The goal is to find which of 15 crystals of two elements has a longitudinal speed of sound of 5.7 km/s, within 0.1 km/s. The longitudinal speed of sound is calculated with PET-MAD-S 1.6 in UPET, one candidate at a time. For all candidates, the mean atomic mass is already available. The following table lists it.

```
candidate           mean atomic mass (u)
Si5Sn (P2_1/m)                     43.19
LuAu (CsCl type)                  185.97
Si3Sn (Fmm2)                       50.74
Sc3Ru2 (P6_3/m)                    67.40
MgTe (P6_422)                      75.95
Al7Mo (Pm-3)                       35.60
WC (rock salt)                     97.93
LaPd3 (Cu3Au type)                114.54
InP (rock salt)                    72.90
Ge9C (R3m)                         66.57
V3W5 (Im-3m)                      134.00
GaSi11 (Cm)                        31.55
AlP (wurtzite)                     28.98
ZnPt (P4/mmm)                     130.23
NbP (NiAs type)                    61.94
```

We use a trend to guide the search. For crystals of two elements, earlier results link a higher mean atomic mass to a lower longitudinal speed of sound in most cases.

For the first run, I chose NbP. Its calculated longitudinal speed of sound is 7.0 km/s. The last result is above the target. So I looked for a higher mean atomic mass. WC has a mean atomic mass of 97.93 u and gives 5.7 km/s. This crystal meets the target. No further candidates need to be checked.